# Selection of a crystal of prescribed density from crystals that contain arsenic

For 9 crystals that contain arsenic, the density is computed candidate by candidate with PBE in SIESTA until one reaches 5.000 g/cm³ within 0.100 g/cm³.

Prior values of mean atomic mass for every candidate are given in the table below.

```
candidate          mean atomic mass (u)
AlGaAsP3 (P3m1)                      44
Al3Ga4As4N3 (R3m)                    50
NiAs2 (fluorite)                     70
Ga3BAs4 (R3m)                        65
CaAgAs (P-62m)                       74
GaIn4Sb2As3 (R3m)                   100
AlGa3As2N2 (Fmm2)                    52
Al4As3P (P-43m)                      45
VMoAs2 (P3m1)                        74
```

Previous results for crystals that contain arsenic establish a tendency for the density to be higher where the mean atomic mass is higher. The search makes use of this. Initial candidate: GaIn4Sb2As3, with 5.281 g/cm³. This is above the target, so the next candidate has a lower mean atomic mass: CaAgAs, with a mean atomic mass of 74 u. It gives 5.606 g/cm³. The rule of thumb fails for CaAgAs, showing that mean atomic mass is an incomplete guide. Further candidates are evaluated. Since the result is too high, the next candidate has a lower mean atomic mass. Ga3BAs4, with 65 u, gives 4.989 g/cm³. This is the crystal that was sought, and the search ends.